## Which pressure gives Ga2InAs3 (Imm2) the mean nearest-neighbour distance we want?

Using r2SCAN in the unnamed plane-wave code, I look for the pressure at which the mean nearest-neighbour distance of Ga2InAs3 (Imm2) equals 2.479 Å, within 0.001 Å. You can choose among 0, 0.5, 1, 1.5 and 2 GPa, since these are the settings at which runs can be done.

At 0 GPa, the first result is 2.481 Å.

The value so far is too high. Since pressure usually brings the atoms closer together, I know which side to search on, and I try 0.5 GPa next. It gives 2.475 Å.

The target of 2.479 Å falls between the results of the neighbouring settings 0 GPa and 0.5 GPa, and neither lies within the tolerance. So I end without a match and note 0 GPa as the closest, with 2.481 Å. Drawing a straight line between the two results, I estimate about 0.17 GPa.